### Finding the biaxial strain in the (111) plane that gives LiF (rock salt) a target minimum direct gap

At what biaxial strain in the (111) plane does the minimum direct gap of LiF (rock salt) reach 9.231 eV, to within 0.030 eV? This is answered with a series of PBEsol calculations in PySCF 2.15.1. Runs are possible at -2, -1, 0, +1 and +2 % and at no other setting.

We start at 0 %, which gives 9.010 eV. Since the value is too low and one run gives no sense of direction, +1 % is tried next. The result is 8.819 eV.

The last two runs, joined by a straight line, point to about −1.2 %. Running at the nearest available setting, −1 %, gives 9.124 eV. A straight line through the last two runs reaches the target at about −1.7 %. The nearest available setting is −2 %, which gives 9.238 eV. That is within the tolerance of the target value, and no further runs are needed.

All runs from this workflow are summarised in the following table, in order of execution.

| strain (%) | minimum direct gap (eV) |
|---|---|
| 0 | 9.010 |
| 1 | 8.819 |
| −1 | 9.124 |
| −2 | 9.238 |